Among 9 films with (110) faces, we look for one whose ionisation energy comes to 4.4 eV, with a tolerance of 0.1 eV. We compute the ionisation energy candidate by candidate, using r2SCAN+rVV10 in the unnamed code.

Earlier calculations supply the band gap for all candidates, and I list them here.

| candidate | crystal structure | film | band gap (eV) |
|---|---|---|---|
| Cs2SiF6(110) | Fm-3m | 9.4 Å | 7.405 |
| PbS(110) | rock salt | 14.6 Å | 0.272 |
| PbTe(110) | rock salt | 9.0 Å | 1.134 |
| BeO(110) | P4_2/mnm | 11.4 Å | 2.157 |
| Ti3Pb2O8(110) | C2/m | 10.6 Å | 2.702 |
| HfO2(110) | P4_2/mnm | 13.8 Å | 4.222 |
| HgZnTe2(110) | I-42d | 13.4 Å | 1.235 |
| Pb7SeS6(110) | C2/m | 8.3 Å | 1.356 |
| Mn2As2O7(110) | C2/m | 5.2 Å | 2.045 |

For films with (110) faces, earlier results link a larger band gap to a higher ionisation energy in most cases, and this guides the choice. Our first calculation treats Ti3Pb2O8(110) and gives an ionisation energy of 5.7 eV. Since the last value is too high, the next candidate is PbTe(110), with a smaller band gap of 1.134 eV. We obtain 4.9 eV. This is above the target, so we pick a crystal with a smaller band gap next: PbS(110), with a band gap of 0.272 eV. It gives 4.4 eV. The search stops here, after three runs, because this crystal meets the target closely enough.